# Searching elemental crystals for a given minimum direct gap

Problem: from 11 elemental crystals, find a crystal with a minimum direct gap of 0.8 eV (tolerance 0.1 eV). The minimum direct gap is computed with r2SCAN+rVV10 in VASP for one candidate at a time. The table below gives the mean nearest-neighbour distance of every candidate, taken from earlier calculations.

```
candidate	structure	mean nearest-neighbour distance (Å)
Br	Cmce	2.360
S	P3_221	2.066
C	diamond	1.542
B	R-3m	1.720
Te	P3_221	2.857
S	P3_121	2.066
Ge	P4_32_12	2.475
Si	P6_3/mmc	2.347
Se	P3_221	2.391
Si	diamond	2.352
Te	P3_121	2.857
```

For elemental crystals, earlier results suggest that a larger mean nearest-neighbour distance usually comes with a smaller minimum direct gap, so the choice follows that trend.

The calculation for Si (diamond), the first candidate, gives a minimum direct gap of 2.8 eV.

The result is above the target. The next candidate should have a larger mean nearest-neighbour distance, and Te (P3_221) (mean nearest-neighbour distance 2.857 Å) gives 0.3 eV.

The last value is too low. Choosing a smaller mean nearest-neighbour distance leads to Ge, with a mean nearest-neighbour distance of 2.475 Å, which gives 0.8 eV.

The search ends here after three runs: this crystal meets the target.